**Finding the share of Tl replaced by Cs that gives Tl2SnCl6 (Fm-3m) a target effective electron mass**

The goal is an effective electron mass of 0.475 mₑ, within 0.005 mₑ, for Tl2SnCl6 (Fm-3m), and the setting we vary is the share of Tl replaced by Cs. All runs use r2SCAN+rVV10 in the unnamed plane-wave code. Because runs can only be done at 0, 25, 50, 75 and 100 %, the question has to be settled at one of these settings.

A first run at 0 % comes out at 0.432 mₑ. The first run used the setting at the very end of the range, and its result came out too low. That leaves only the settings on one side of it, so the next run used 25 %, which gave 0.459 mₑ.

Drawing a straight line through the last two results puts the target near 40 %, so we run at 50 %, the closest setting available, and get 0.486 mₑ. No available setting gives a result within the tolerance. The target, 0.475 mₑ, falls between what 25 % and 50 % produce, and these two are neighbours in the range. Of them, 50 % comes closest at 0.486 mₑ. Interpolating linearly between the two results puts the target at roughly 40 %.